Among 9 crystals of two elements, one with a shortest interatomic distance of 2.118 Å within 0.030 Å is searched for. Each candidate is calculated in turn with r2SCAN+rVV10 using the unnamed plane-wave code. The following table gives the mean atomic mass of each candidate, known in advance.

```
candidate             mean atomic mass (u)
BN (R3m)                                12
HfS2 (CdI2 type)                        81
SnO (Cmce)                              67
CdI2 (CdI2 type)                       122
TiSe2 (CdI2 type)                       69
Li2O (P-3m1)                            10
MoTe2 (2H-MoS2 type)                   117
SnO (P4/nmm)                            67
NiI2 (R-3m)                            104
```

The choice is guided by a trend seen in earlier results for crystals of two elements: the mean atomic mass and the shortest interatomic distance mostly rise together. The search starts with BN, for which 1.444 Å is obtained. Since the value is too low, TiSe2 is calculated next for its higher mean atomic mass of 69 u. The result is 2.549 Å. Since the value is too high, SnO (Cmce) is calculated next for its lower mean atomic mass of 67 u. The result is 2.136 Å. This matches 2.118 Å within the tolerance, so the search is concluded with this crystal.